The aim is to find the biaxial strain in the (001) plane that brings the mean nearest-neighbour distance of GaBAs2 (P-4m2) to 2.2250 Å, within 0.0020 Å. We answer this with PBEsol in GPAW. The available settings are limited to -2, -1, 0, +1 and +2 %.

A first run at 0 % gives a value of 2.2137 Å. So far the result is too low. From physics, stretching a crystal usually moves its atoms apart. This points to +2 %, and the run gives 2.2352 Å. A straight line through the last two runs reaches the target at about +1.1 %. The nearest available setting is +1 %, which gives 2.2245 Å. The result meets the target of 2.2250 Å within the tolerance, so the search stops after three runs.